# Finding the biaxial strain in the (110) plane that gives Mg2CdHg2Te5 (I-4m2) a chosen density

The question here is at which biaxial strain in the (110) plane the density of Mg2CdHg2Te5 (I-4m2) reaches 6.087 g/cm³, to within 0.010 g/cm³. We answer it with LDA calculations in VASP. The available settings are -3, -1.5, 0, +1.5 and +3 %. Any answer therefore has to be one of these values.

Our first calculation is at 0 %. The result is 6.027 g/cm³. The result so far is too low. Since stretching a crystal usually lowers its density, the next setting should lie on the side that corrects this, so we ran −3 %, which gave 6.159 g/cm³.

The last two runs define a straight line, and it meets the target at about −1.4 %. Since −1.5 % is the nearest setting we can use, we run there and find 6.089 g/cm³. The value is within the tolerance, which completes the search after three runs.